Goal: a volume per atom of 12.345 Å³, within 0.100 Å³, among 10 crystals that contain titanium. Candidates are calculated singly with PBE in VASP. For all candidates, the mean atomic mass is known in advance:

```
candidate,structure,mean atomic mass (u)
TiMoSi4,F222,42.69
Ti2CdC,P6_3/mmc,55.04
Sr2TiRuO6,P4/mmm,42.02
SrCaZrTiO6,F-43m,36.28
Na2Ti2Sb2O,I4/mmm,57.32
Ti2Ta2CN,Cmm2,80.61
TiMoSi2,Pmc2_1,50.00
Ti4Ni4PtSi2Ge,Pm,62.51
Ti2MnCo3,Pmma,54.58
TiVO4,Cmcm,27.13
```

For crystals that contain titanium, earlier results link mean atomic mass and volume per atom: where the mean atomic mass is higher, the volume per atom is mostly larger. This trend guides the choice.

For the first candidate, TiMoSi4, the result is 13.870 Å³. The result is too high. With a lower mean atomic mass of 36.28 u, SrCaZrTiO6 is next and gives 13.121 Å³. From a straight line through the two latest results, the target lies at a mean atomic mass of roughly 29.64 u. We take TiVO4, with 27.13 u, and obtain 12.402 Å³. That meets the tolerance. The search ends here after three runs.